### Searching among crystals that contain gallium for a crystal with a given formation energy

Problem: which of 14 crystals that contain gallium has a formation energy of -1.7836 eV/atom, within 0.0900 eV/atom? I calculate the formation energy with r2SCAN in the unnamed code, one candidate at a time.

Below is the mean atomic mass of every candidate, known before the search.

| candidate | structure | mean atomic mass (u) |
|---|---|---|
| GaAg2BSe2S2 | C2 | 64.8 |
| Al2GaInN4 | P-42m | 36.8 |
| LiMg2GaS4 | I-42m | 31.7 |
| ScZrGa2Ge2 | Amm2 | 70.1 |
| Ga3In2Sb5 | I-4m2 | 104.8 |
| Ga4SiGeS2 | I-4 | 55.5 |
| AlGa3InSb5 | R3m | 96.0 |
| GaIn5SbP5 | Pmm2 | 76.7 |
| Sr2GaSbO6 | I4/m | 46.3 |
| LaAl2GaO6 | R3 | 35.9 |
| GaIn2Bi3 | I-4m2 | 154.4 |
| Sc4GaN5 | R-3m | 32.0 |
| GaInCdO4 | R3m | 51.6 |
| ZnGa2Se4 | I-4 | 74.4 |

Earlier results for crystals that contain gallium show that those with a higher mean atomic mass mostly have a higher formation energy. I use this to choose the next candidate.

The first candidate is Sr2GaSbO6. Its formation energy is -2.4722 eV/atom.

The value is too low, so the next candidate is ZnGa2Se4, with a higher mean atomic mass of 74.4 u. It yields -0.7713 eV/atom.

I draw a straight line through the last two results. It meets the target at a mean atomic mass near 57.7 u, so I take Ga4SiGeS2, with 55.5 u, and get -0.3679 eV/atom.

This is against the rule of thumb: Ga4SiGeS2 lies further from the target. Other factors besides the mean atomic mass matter, so I keep searching. To bring the value down I need a lower mean atomic mass, so I calculate GaInCdO4 (51.6 u) and find -1.7234 eV/atom.

With this I have found the crystal for the target of -1.7836 eV/atom after four runs.